Calculations (rVV10, the unnamed code) are used to find at which share of Te replaced by Se the lattice parameter c of Bi2Te3 (R-3m) equals 10.709 Å, to within 0.040 Å. Calculations can be carried out at 0, 33.3, 66.7, 83.3 and 100 % and at no other settings.

Starting at 100 %, a value of 9.962 Å is found. 83.3 % was chosen next, because the first run, made at one end of the range, had given a value that was too low and left settings on only one side. It gave 10.127 Å.

The last two runs, joined by a straight line, put the target near 24 %. At 33.3 %, the nearest available setting, 10.542 Å is obtained. By a straight line through the two latest results, the target lies at about 13 %. The run at 0 %, nearest to it, gives 10.687 Å. The result lies within the tolerance of the target, so the search was ended after four runs.